The task here is to find, among 12 point defects in crystals that contain germanium, a crystal whose maximum gap near the Fermi level is 2.19 eV within 0.09 eV. Each candidate is calculated in turn with LDA in VASP 6.6.1.

Earlier calculations provide the distance to the site's neighbours of every candidate. These values are collected in the following table.

```json
[
  {"candidate": "NaGe3P3", "crystal structure": "Pmc2_1", "defect": "Ca-doped, cell of 28 atoms", "mean distance to neighbours (Å)": 2.930},
  {"candidate": "GeO2", "crystal structure": "P4_2/mnm", "defect": "B-doped, cell of 24 atoms", "mean distance to neighbours (Å)": 1.962},
  {"candidate": "Si2GeN4", "crystal structure": "R3m", "defect": "Ce-doped, cell of 28 atoms", "mean distance to neighbours (Å)": 2.185},
  {"candidate": "GeSn3O8", "crystal structure": "Immm", "defect": "Ga-doped, cell of 24 atoms", "mean distance to neighbours (Å)": 1.988},
  {"candidate": "Zr2SiGeO8", "crystal structure": "I-4", "defect": "V-doped, cell of 24 atoms", "mean distance to neighbours (Å)": 2.089},
  {"candidate": "SiGeN2O", "crystal structure": "Cc", "defect": "16.7% Al", "mean distance to neighbours (Å)": 1.814},
  {"candidate": "GeSb2Te3Se", "crystal structure": "–", "defect": "12.5% Sn, sheet", "mean distance to neighbours (Å)": 3.052},
  {"candidate": "Mg2TiGeO6", "crystal structure": "R3", "defect": "Bi-doped, cell of 40 atoms", "mean distance to neighbours (Å)": 2.198},
  {"candidate": "SiGe", "crystal structure": "P-3m1", "defect": "Pb-doped, cell of 32 atoms", "mean distance to neighbours (Å)": 2.570},
  {"candidate": "MgGeN2", "crystal structure": "Pna2_1", "defect": "Cu-doped, cell of 32 atoms", "mean distance to neighbours (Å)": 2.026},
  {"candidate": "Ge3Sn3N8", "crystal structure": "Pm", "defect": "Al-doped, cell of 28 atoms", "mean distance to neighbours (Å)": 1.848},
  {"candidate": "Si2GeO6", "crystal structure": "C2", "defect": "Sb-doped, cell of 36 atoms", "mean distance to neighbours (Å)": 1.962}
]
```

The search is guided by a trend seen in earlier results for point defects in crystals that contain germanium, namely that those with a larger distance to the site's neighbours mostly have a smaller maximum gap near the Fermi level. The first candidate is Ca-doped NaGe3P3. Its maximum gap near the Fermi level is 0.72 eV. Too low. Following the rule of thumb, we move to a smaller distance to the site's neighbours and calculate Bi-doped Mg2TiGeO6 (2.198 Å), which gives 1.61 eV. The result lies below the target, and we therefore turn to a crystal with a smaller distance to the site's neighbours: B-doped GeO2, whose distance to the site's neighbours is 1.962 Å. It gives 2.20 eV. This crystal therefore meets the target of 2.19 eV within the tolerance, and the search ends after three runs.